Among 9 crystals that contain arsenic, we look for an effective hole mass of 0.21 mₑ. A deviation of up to 0.04 mₑ is accepted. Candidates are calculated one by one with PBEsol, using VASP. Earlier calculations give the band gap of each candidate:

```
candidate    structure  band gap (eV)
Al4In2AsP5        P3m1          1.292
Al4Ga3As5P2         Cm          1.318
Mg3SbAs           C2/m          0.389
Al8Sb7As          Fmm2          1.038
B2SbAs              Cm          0.554
VBi2AsO8           I-4          2.275
Al5As3P2         I-4m2          1.295
AlAs              Pa-3          0.338
K4CdAsP            R3m          0.739
```

We use a trend from earlier results. In crystals that contain arsenic, the effective hole mass is mostly larger when the band gap is larger.

We calculate VBi2AsO8 first. It gives 1.17 mₑ.

Too high. We move to a smaller band gap and pick Al4Ga3As5P2, whose band gap is 1.318 eV. This gives 0.20 mₑ.

The result is within the tolerance of the target. We have found the crystal.